## Screening crystals of space group P6_3/mmc by refractive index

We search 12 crystals of space group P6_3/mmc for one with a refractive index of 2.4, within 0.1. Each candidate is calculated in turn with PBE in VASP.

Earlier calculations give the minimum direct gap for every candidate, as listed here.

| candidate | minimum direct gap (eV) |
|---|---|
| Mg2In2O5 | 1.6 |
| ScTlS2 | 1.7 |
| LiAgF2 | 2.0 |
| LiGaC | 1.5 |
| LiAlO2 | 3.9 |
| CsCaBr3 | 4.2 |
| YAuO2 | 2.8 |
| ScAgO2 | 2.6 |
| LiO | 2.0 |
| LiAlC | 1.8 |
| LiBeSb | 1.5 |
| Li3P | 2.1 |

Earlier results for crystals of space group P6_3/mmc show that those with a larger minimum direct gap mostly have a lower refractive index. This guides the choice of candidates.

The first candidate is LiBeSb, and its refractive index comes out as 3.8. Too high, so we pick a larger minimum direct gap. For YAuO2, with 2.8 eV, we get 2.3. This is the crystal we were after, which ends the search after two runs.